### Surface energy of films with (10-11) faces and selection of a candidate

A crystal with a surface energy of 2.13 J/m², within a tolerance of 0.10 J/m², is sought among 10 films with (10-11) faces. Calculations are performed one crystal at a time, with PET-OMat-S in UPET 0.3.1. Earlier calculations provide the mean nearest-neighbour distance for every candidate, as shown below.

```json
[
  {"candidate": "K3P(10-11)", "crystal structure": "P6_3/mmc", "film": "8.9 Å", "mean nearest-neighbour distance (Å)": 3.33},
  {"candidate": "NbCo6Ge6(10-11)", "crystal structure": "P6/mmm", "film": "11.2 Å", "mean nearest-neighbour distance (Å)": 2.42},
  {"candidate": "Ta6Al7(10-11)", "crystal structure": "R-3m", "film": "13.1 Å", "mean nearest-neighbour distance (Å)": 2.65},
  {"candidate": "B6P(10-11)", "crystal structure": "R-3m", "film": "9.5 Å", "mean nearest-neighbour distance (Å)": 1.76},
  {"candidate": "AlGaFe3(10-11)", "crystal structure": "R-3m", "film": "16.7 Å", "mean nearest-neighbour distance (Å)": 2.48},
  {"candidate": "NbB2(10-11)", "crystal structure": "P6/mmm", "film": "4.2 Å", "mean nearest-neighbour distance (Å)": 1.91},
  {"candidate": "NaIn2(10-11)", "crystal structure": "P6/mmm", "film": "5.5 Å", "mean nearest-neighbour distance (Å)": 3.13},
  {"candidate": "HfB2(10-11)", "crystal structure": "P6/mmm", "film": "6.4 Å", "mean nearest-neighbour distance (Å)": 1.99},
  {"candidate": "Rh(10-11)", "crystal structure": "hcp", "film": "8.2 Å", "mean nearest-neighbour distance (Å)": 2.66},
  {"candidate": "Fe3Ni2(10-11)", "crystal structure": "R-3m", "film": "9.9 Å", "mean nearest-neighbour distance (Å)": 2.40}
]
```

Among films with (10-11) faces, a larger mean nearest-neighbour distance has mostly been found together with a lower surface energy in earlier results, and the search is guided accordingly.

1. The search begins with NaIn2(10-11), giving 0.28 J/m².
2. As the last result is too low, HfB2(10-11), with a smaller mean nearest-neighbour distance (1.99 Å), was calculated next and gave 2.70 J/m².
3. Joining the last two results by a straight line, the target corresponds to a mean nearest-neighbour distance of approximately 2.26 Å. The calculation for Fe3Ni2(10-11), the nearest remaining candidate at 2.40 Å, gave 2.41 J/m².
4. A linear estimate from the last two points places the target near a mean nearest-neighbour distance of 2.80 Å. The closest remaining candidate is Rh(10-11), at 2.66 Å, which yielded 2.11 J/m².

The value falls within the tolerance, so the search was stopped at this crystal.